**Band gap of Al2GaAs3 (P3m1) as a function of biaxial strain in the (0001) plane**

Target: a band gap of 1.654 eV ± 0.020 eV for Al2GaAs3 (P3m1). Setting varied: biaxial strain in the (0001) plane. Method: GLLB-SC in GPAW 26.7.0. Lattice parameters and atomic positions were fixed at the values from an r2SCAN relaxation. Runs are available only at 0, +0.5, +1 and +1.5 %.

Run 1 at +1.5 %: 1.524 eV. A run at one limit of the range gave a value that is too low. The search can only move inward from there. Next comes +0.5 %, with a result of 1.812 eV.

A straight line through the last two runs reaches the target at about +1.05 %. The nearest available setting, +1 %, gives 1.665 eV. This meets the target of 1.654 eV within the allowed deviation. No further runs are needed.